Matching a target minimum direct gap across crystals that contain aluminium

This search asks which of 15 crystals that contain aluminium has a minimum direct gap of 2.74 eV, within 0.10 eV. We calculate the minimum direct gap with PBE+D3(BJ) in GPAW, one candidate at a time. The following table lists the mean nearest-neighbour distance for each candidate, taken from earlier calculations.

| candidate | structure | mean nearest-neighbour distance (Å) |
|---|---|---|
| Al2SbP | P3m1 | 2.44 |
| GaAlSb2 | P3m1 | 2.65 |
| ZnAl2P2I2 | Fmm2 | 2.42 |
| LuAlO3 | P6_3/mmc | 1.94 |
| AlCuCl4 | Cmmm | 2.34 |
| Al3SbAs2 | P3m1 | 2.49 |
| AlCuCl2F2 | P4mm | 1.98 |
| Al2Se3 | P-3m1 | 2.51 |
| Al2Ga6TeSe7 | P3m1 | 2.48 |
| AlBiO3 | P4mm | 1.94 |
| AlGa3O6 | Cm | 1.89 |
| Al2SeS | P-3m1 | 2.38 |
| Al2AsP | P3m1 | 2.39 |
| AlCuCl4 | P-42c | 2.19 |
| AlGa2InS4 | P3m1 | 2.39 |

This trend holds for crystals that contain aluminium in earlier results: as the mean nearest-neighbour distance gets larger, the minimum direct gap mostly gets smaller. It guides which candidate comes next.

For LuAlO3, the first candidate, the calculation yields 3.81 eV.

Since the value is too high, we move to a larger mean nearest-neighbour distance and calculate AlCuCl4 (P-42c) (2.19 Å), which yields 2.74 eV.

This is the crystal the search looks for, so the search stops.